Consider MnFe3Ni12 (P4/mmm). Calculations with PBEsol in the unnamed plane-wave code are used to find the biaxial strain in the (001) plane at which its volume per atom equals 10.74 Å³, to within 0.02 Å³. In this exercise the calculations can be carried out only at the settings -1.6, -0.8, 0, +0.8 and +1.6 %, so the answer must be chosen from among these values.

Our first run is made at -1.6 %, and it gives 10.51 Å³.

So far the value is too low. Since stretching a crystal usually gives it more volume, the next setting should lie on the side that corrects this, and we therefore try -0.8 %, which gives 10.59 Å³.

A linear estimate from the last two points puts the target at roughly +0.70 %, so the next run is at +0.8 %, the nearest setting we can use. It yields 10.75 Å³.

That is close enough to 10.74 Å³ to meet the tolerance, and the search is therefore finished.